Which pressure gives Ca2TaBiO6 (I4/m) a lattice parameter a of 5.7926 Å? A deviation of up to 0.0080 Å is accepted. The lattice parameter a is calculated with PBE in Quantum ESPRESSO. The choice of setting is limited to 0, 2.5, 5 and 10 GPa.

The first run, at 10 GPa, gives 5.6758 Å. Current value: too low. Because pressure usually shortens the lattice parameters, we move to 5 GPa. Result: 5.7482 Å. A straight line through the last two results points to 1.9 GPa. The nearest setting we can use is 2.5 GPa. It gives 5.7891 Å. That is within the tolerance, so no further run is needed. Total: three runs.

Here are all the runs, in the order they were done.

| pressure (GPa) | a (Å) |
|---|---|
| 10 | 5.6758 |
| 5 | 5.7482 |
| 2.5 | 5.7891 |